The aim is to find, among 14 films that contain zinc, one with a work function of 3.797 eV to within 0.080 eV. Candidates are calculated one after another using PBE in VASP 6.6.1.

Known from earlier calculations, the mean nearest-neighbour distance of the candidates is as follows.

```
candidate	crystal structure	film	mean nearest-neighbour distance (Å)
ZnAu(11-20)	NiAs type	8.1 Å	2.617
Ti2Zn(110)	I4/mmm	6.4 Å	2.699
ZnRuB4(110)	Pmm2	7.3 Å	1.833
ZnNiSn2(10-10)	P-3m1	3.7 Å	2.561
LiZn2Ni3(110)	–	12 Å, Li at the surface	2.477
Mg2Zn(001)	C2/c	5.0 Å	2.938
ZnPd(101)	–	9 Å, Zn at the surface	2.631
ZnBi(010)	Pbca	12.2 Å	2.696
ZnNi2Pt(110)	–	8 Å, Pt at the surface	2.502
ZnNi4HgSi2(110)	–	8 Å, Zn at the surface	2.410
ZnIn2(101)	I4/mcm	6.5 Å	2.872
LiZn(111)	Fd-3m	10.7 Å	2.617
Zn3CuO4(10-10)	–	11 Å, Cu at the surface	1.939
GdZn(110)	CsCl type	7.7 Å	3.073
```

For films that contain zinc, earlier results indicate that the work function is mostly smaller where the mean nearest-neighbour distance is larger. This trend guides the choice.

The search starts with ZnNi4HgSi2(110), whose work function is found to be 4.548 eV.

This is too high, so a crystal with a larger mean nearest-neighbour distance comes next: Ti2Zn(110), whose mean nearest-neighbour distance is 2.699 Å. It gives 4.176 eV.

Joining the last two results by a straight line gives a mean nearest-neighbour distance of roughly 2.993 Å for the target. With a mean nearest-neighbour distance of 2.938 Å, Mg2Zn(001) is the closest of those left, and its result is 3.773 eV.

This crystal is therefore the one sought, and the search ends.